For Al5GaSb6 (Pm), the shear strain between [010] and [100] giving a minimum direct gap of 1.412 eV, within 0.006 eV, was sought. The runs used HSE06@PBE in GPAW. The geometries used here came from an earlier relaxation with PBEsol. Runs were available for 0, +1.12, +2.25 and +3.38 %, and only for these.

Starting at 0 %, the calculation returned 1.482 eV. With the first run at the end of the range and its value too high, only one direction was left to search. The run at +1.12 % followed and returned 1.460 eV.

The straight line through the last two points crossed the target at about +3.6 %. At +3.38 %, the nearest setting, the result was 1.364 eV. From the last two runs, a linear estimate placed the target near +2.3 %. Since +2.25 % was the closest available setting, it was used, giving 1.414 eV. The search ended here, since the result was within the tolerance.